### Finding the biaxial strain in the (001) plane at which AlPbH2O2F3 (P-1) reaches a set density

For AlPbH2O2F3 (P-1), the density depends on the biaxial strain in the (001) plane. Runs with PBE in Quantum ESPRESSO 7.5 find the biaxial strain in the (001) plane that gives 5.363 g/cm³, within 0.020 g/cm³. Runs are possible only at -2.4, -1.2, 0, +1.2 and +2.4 %.

Start at 0 %. The run gives 5.197 g/cm³. Result so far: too low. From physics, stretching a crystal usually lowers its density. The search therefore continues with -2.4 %, which gives 5.364 g/cm³. The setting -2.4 % gives 5.364 g/cm³, which meets the target. The search used two runs. Interpolation between the runs puts exactly 5.363 g/cm³ at about -2.39 %.